We want to find the biaxial strain in the (001) plane at which MnCoNi2 (Pmmm) has a net spin moment per atom of 1.26 μB, to within 0.01 μB, using PBEsol calculations in GPAW 26.7.0. Calculations are available only at the following settings: -2.4, -1.6, -0.8 and 0 %.

We begin at 0 % and obtain 1.35 μB. Starting at the limit of the range, the first run gave too high a value. The remaining settings all lie on one side of it. Of these, -0.8 % comes next. Its run gives 1.32 μB. A linear estimate from the last two points puts the target near -2.40 %, so we run at -2.4 %, the closest setting, and obtain 1.26 μB. That is close enough to the target of 1.26 μB, and the search stops.

The following table gathers the runs described in this section, arranged in the order in which they were performed.

```
strain (%)	net moment per atom (μB)
0	1.35
-0.8	1.32
-2.4	1.26
```